Selection of a crystal with a target band gap from crystals that contain bromine

The aim is to identify which of 14 crystals that contain bromine has a band gap of 2.9 eV within 0.1 eV. Candidates are calculated one after another with PBE in VASP.

Below, each candidate is listed with its formation energy from earlier calculations.

```
candidate,formation energy (eV/atom)
CsTlBr2 (P-3m1),-1.38
Sn8Sb4Br3Cl (R-3m),-0.29
Cs2CdPbBr3Cl3 (Cmmm),-1.43
Rb2Ge2H5Br (P4/mmm),-0.04
Ag2BrCl (P3m1),-0.45
TiBrCl (P4/nmm),-1.03
KNaBr2F8 (I422),-1.66
Zn2BrN (Pnma),-0.41
Ta4CBr (P4mm),-0.04
Li3Ag2BrCl4 (R3m),-1.28
Cs2SnPbBr3Cl3 (Pm),-1.44
Rb2SnBr3Cl3 (Fmm2),-1.41
K2WBr6 (Fm-3m),-1.08
RbPb2PBr2 (P-6m2),-0.81
```

The choice of candidates is guided by earlier results for crystals that contain bromine, in which a higher formation energy mostly goes with a smaller band gap.

The first candidate is Rb2SnBr3Cl3, for which a band gap of 1.7 eV is obtained. The last result falls short of the target. A candidate with a lower formation energy is therefore calculated: KNaBr2F8 (−1.66 eV/atom), which yields 3.0 eV. With this result inside the tolerance, the crystal is identified as the one sought, after two runs.